## Finding a crystal with a chosen density among crystals of space group P4/mmm that contain nitrogen

We calculate the density of 13 crystals of space group P4/mmm that contain nitrogen one by one with PBEsol in VASP 6.6.1 until one reaches 7.6 g/cm³ within 0.3 g/cm³.

For all candidates, the mean atomic mass is known in advance, as the following table shows.

```
candidate  mean atomic mass (u)
ZrHfTi2N4                 52.68
MoSiN2                    38.01
GaInCo6N2                 56.62
NaAu2N                   107.73
InCo6BiN2                 70.54
MnNi3N                    49.00
Ba6SbPN2                 100.47
Na5NiSN2                  25.97
Sr6CSN2                   59.78
YGaN2                     46.66
Au4BN2Cl                 107.77
TaNb4VN6                  57.30
Li2AgN                    33.94
```

The choice follows a trend from earlier results for crystals of space group P4/mmm that contain nitrogen: where the mean atomic mass is higher, the density is mostly higher as well.

We calculate Au4BN2Cl first and obtain 11.6 g/cm³. To bring the result down, we take a crystal with a lower mean atomic mass, namely InCo6BiN2 at 70.54 u. Its result is 10.3 g/cm³. The value exceeds the target, so we move to YGaN2, whose mean atomic mass of 46.66 u is lower. It gives 6.2 g/cm³. A straight line through the last two results crosses the target at a mean atomic mass near 54.81 u. We therefore calculate GaInCo6N2, whose mean atomic mass of 56.62 u is closest, and get 9.0 g/cm³. Drawing a straight line through the two latest results, we expect the target at a mean atomic mass of about 51.64 u. We take ZrHfTi2N4, at 52.68 u the closest left, and obtain 8.3 g/cm³. The result is too high. A lower mean atomic mass points to MnNi3N, with 49.00 u, and the calculation gives 8.0 g/cm³. After six runs, the search ends without a match. The results so far and the rule that guides the search place the wanted crystal at a mean atomic mass between 46.66 u and 49.00 u, yet none of the untried candidates falls in this range. The closest result is that of MnNi3N, at 8.0 g/cm³.